A target formation energy among crystals that contain gallium

The task is to find, among 13 crystals that contain gallium, one whose formation energy is -0.9468 eV/atom, within 0.0400 eV/atom. Candidates are calculated one after another with r2SCAN in GPAW. The table below lists the mean nearest-neighbour distance for each candidate, taken from earlier calculations.

| candidate | structure | mean nearest-neighbour distance (Å) |
|---|---|---|
| GaAuTe2 | I-42d | 2.6716 |
| Be2GaCuS4 | I-42m | 2.1758 |
| AlGaS3 | Cc | 2.2351 |
| GaInTe3 | P6_3/mmc | 2.8277 |
| GaAgHg2Te4 | I-42m | 2.7100 |
| Al7Ga | Fm-3m | 2.8321 |
| GaSi | rock salt | 2.6108 |
| GaTlAsP | Pmm2 | 2.4789 |
| GaInSb2 | P-4m2 | 2.7112 |
| AlGaIn2S6 | R3 | 2.4276 |
| GaW3 | Pm-3n | 2.5598 |
| Ga3TlS4 | I422 | 2.4968 |
| AlGa2Sb2As | P3m1 | 2.5582 |

We choose candidates with one rule in mind: in earlier results for crystals that contain gallium, those with a larger mean nearest-neighbour distance mostly had a higher formation energy.

First up is GaInTe3, which gives -0.1827 eV/atom. The value is above the target. A smaller mean nearest-neighbour distance is therefore sought, and GaTlAsP (2.4789 Å) is calculated next, giving -0.1643 eV/atom. Contrary to the rule of thumb, GaTlAsP takes us further from the target. The mean nearest-neighbour distance is clearly not the only factor, and we continue. Since the value is too high, we choose Be2GaCuS4, with a smaller mean nearest-neighbour distance of 2.1758 Å. The calculation gives -0.9551 eV/atom. That matches the target within the tolerance. This crystal is the one we were looking for.